The search covers 12 crystals that contain aluminium. Mean nearest-neighbour distance is calculated successively with SevenNet-0 in SevenNet 0.13.0 until a value within 0.0300 Å of 1.9124 Å is found. Known values of mean atomic mass for all candidates:

```
candidate     structure  mean atomic mass (u)
YAlN2            P4/mmm                    36
Sc2Al2SiO8         C2/m                    23
Mn3Al3Rh2         P-6m2                    56
Ba3ZrAl2O8           Cm                    49
Al5InN6              Cm                    28
AlGa3P4             R3m                    45
Ba3Ca3AlBiO2      P-4m2                    80
Ti3Al2Ni3            Pm                    47
Al7Sb2As2P3         R3m                    48
TiAlO3              R3c                    25
ScAlGaN3           I4mm                    31
Mg10AlBi             C2                    40
```

Among crystals that contain aluminium, a higher mean atomic mass has mostly gone with a larger mean nearest-neighbour distance in earlier results, and the search uses this. For ScAlGaN3, the first candidate, the calculation gives 2.0278 Å. The result exceeds the target. The next choice, Al5InN6, has a lower mean atomic mass of 28 u and gives 1.9166 Å. The result matches 1.9124 Å, so this crystal is the one sought. The search ends after two runs.